## Searching crystals of space group I4/mmm for a target band gap

This search asks which of 10 crystals of space group I4/mmm has a band gap of 2.444 eV to within 0.100 eV. Candidates are calculated one by one with HSE06, using the unnamed code. All calculations start from structures relaxed with PBE. The known mean atomic mass of each candidate is given in the following table.

```json
[
  {"candidate": "Nb2S5", "mean atomic mass (u)": 49},
  {"candidate": "Ba4Zr2SnPbO12", "mean atomic mass (u)": 62},
  {"candidate": "Fe14CoNiN4", "mean atomic mass (u)": 48},
  {"candidate": "LiAgO", "mean atomic mass (u)": 44},
  {"candidate": "CaO2", "mean atomic mass (u)": 24},
  {"candidate": "SnPb6Se7", "mean atomic mass (u)": 137},
  {"candidate": "LiAuO", "mean atomic mass (u)": 73},
  {"candidate": "Ca4As2O", "mean atomic mass (u)": 47},
  {"candidate": "Sc4AlN5", "mean atomic mass (u)": 28},
  {"candidate": "LiCuO", "mean atomic mass (u)": 29}
]
```

Earlier results for crystals of space group I4/mmm show that those with a higher mean atomic mass mostly have a smaller band gap. This guides the choice of candidates.

We start with Fe14CoNiN4, which gives 0.000 eV. Since the value is too low, we move to CaO2, which has a lower mean atomic mass (24 u). The result is 4.979 eV. A linear estimate from the last two results places the target near a mean atomic mass of 36 u. The closest remaining candidate is LiCuO, with 29 u. It gives 2.397 eV. So this is the crystal that matches the target of 2.444 eV, and the search ends.